### Data on ZnSiN2 (P3m1): density versus biaxial strain in the (0001) plane

The search described below seeks the biaxial strain in the (0001) plane at which ZnSiN2 (P3m1) has a density of 4.63 g/cm³, within 0.01 g/cm³, with every run done with PBE in GPAW 26.7.0. Runs are available at 0, +0.75, +1.5 and +2.25 % and at no other settings, which means the setting in question can only be one of these.

The initial run is made at 0 % and gives 4.68 g/cm³. It is known that stretching a crystal usually lowers its density. With the current value too high, this pointed the search toward +1.5 %, and the run there gave 4.57 g/cm³. A straight line through the last two runs reaches the target at about +0.68 %, so the nearest available setting, +0.75 %, is taken next and gives 4.62 g/cm³. This lies within the tolerance, so the search ends here after three runs.